The question is at which strain along [0001] under uniaxial stress the density of Cs2O (R-3m) reaches 3.842 g/cm³, within 0.007 g/cm³. This is answered by calculations with PBE in VASP 6.6.1. It should be kept in mind that calculations are possible at -2, -1, 0, +1 and +2 % and at no other settings.

The initial run was done at 0 % and yields 3.951 g/cm³.

The value so far is too high. Since stretching a crystal usually lowers its density, the next run uses +1 %, which gives 3.881 g/cm³.

The linear estimate based on the last two points is about +1.6 %. Since +2 % is the nearest setting that can be used, it was run next and yields 3.844 g/cm³.

This falls within the tolerance, so the search is complete after three runs.